# Searching crystals of three elements for a wanted volume per atom

We search 9 crystals of three elements for a volume per atom of 24.9 Å³, within 0.3 Å³, calculating one candidate after another with rVV10 as implemented in the unnamed plane-wave code. For guidance, the table below gives the known mean atomic mass of every candidate.

| candidate | mean atomic mass (u) |
|---|---|
| WTeSe (P-3m1) | 130.1 |
| AlBP2 (C2/m) | 24.9 |
| Mn2AsBr (P3m1) | 66.2 |
| HfWSe4 (P3m1) | 113.0 |
| CuSnO2 (P4/nmm) | 53.6 |
| AlSiS (R-3m) | 29.0 |
| Y2InCu (P4/mmm) | 89.0 |
| Al2Ge2Se5 (P-3m1) | 66.0 |
| In2SeS (R3m) | 85.2 |

Earlier results for crystals of three elements show that those with a higher mean atomic mass mostly have a larger volume per atom, which helps guide the choice here.

We begin with In2SeS, whose volume per atom comes out as 28.9 Å³.

Since the result is above the target, the next candidate should have a lower mean atomic mass. We pick CuSnO2 (53.6 u), which gives 15.3 Å³.

A linear estimate through the two most recent results gives a mean atomic mass of about 75.9 u. Of the candidates still available, Mn2AsBr lies nearest at 66.2 u, and its result is 23.5 Å³.

No untried candidate has a mean atomic mass between 66.2 u and 85.2 u, which is where the results so far and the search rule place the wanted crystal. The search therefore ends here without a hit, with Mn2AsBr closest at 23.5 Å³.